Calculations with UPET 0.3.1 at the PET-MAD-S 1.6 level are employed to determine the strain along [100] under uniaxial stress at which the volume per atom of BaHfGe2Cl (Cc) equals 25.29 Å³ within 0.04 Å³. Only the settings -2.4, -1.2, 0, +1.2 and +2.4 % are accessible to the calculations, which restricts the comparison to these points.

At 0 %, the initial calculation yields 25.68 Å³. The result so far was too high, and since stretching a crystal usually gives it more volume, the next run used -1.2 %, which gave 25.47 Å³. Drawing a straight line through the last two points suggests roughly -2.2 %, so the run is made at the nearest setting, -2.4 %, which yields 25.27 Å³. This value is within the tolerance of the target, so no further runs were needed, and the search was complete after three runs.